At which biaxial strain in the (001) plane does the band gap of ZrHf2S6 (C2/m) come to 0.638 eV, within 0.020 eV? We answered this with PBE+D3(BJ) calculations in the unnamed plane-wave code. Only -4.5, -3, -1.5 and 0 % are available as settings for the runs.

We started at -4.5 %. This gives 0.384 eV.

The result of the first run was too low. That run used a setting at the end of the range, so only one side was left to search. With -1.5 %, the value was 0.625 eV.

The search stops here, since the result matches 0.638 eV within the tolerance.